Which of 12 crystals that contain sulfur has a maximum zone-centre phonon frequency without LO shift of 393.37 cm⁻¹, within 10.00 cm⁻¹? To answer this, the maximum zone-centre phonon frequency without LO shift was calculated for one candidate at a time with PBE in VASP 6.6.1.

Listed below is the mean nearest-neighbour distance for each candidate, as known from earlier calculations.

| candidate | structure | mean nearest-neighbour distance (Å) |
|---|---|---|
| CaPbS2 | P4/mmm | 2.936 |
| SrS | rock salt | 3.031 |
| Zn2CdHgS4 | P3m1 | 2.433 |
| K2S | antifluorite | 3.233 |
| Ga2S3 | R-3c | 2.413 |
| PbSnS2 | R-3m | 2.948 |
| CdZnS2 | Pmn2_1 | 2.408 |
| CaTiSO2 | P4/mmm | 2.213 |
| ZnBeS2 | P-4m2 | 2.194 |
| HfTiS4 | Cmmm | 2.446 |
| Zn2CdS3 | P3m1 | 2.387 |
| HfTiS4 | Pc | 2.453 |

Earlier results for crystals that contain sulfur show that those with a larger mean nearest-neighbour distance mostly have a lower maximum zone-centre phonon frequency without LO shift. This trend guided the choice of candidates. To begin, K2S is taken, giving a maximum zone-centre phonon frequency without LO shift of 156.16 cm⁻¹. Below target. Next is HfTiS4 (Pc), chosen for its smaller mean nearest-neighbour distance (2.453 Å), with the result 393.72 cm⁻¹. This crystal is therefore the one sought, and the search ends here.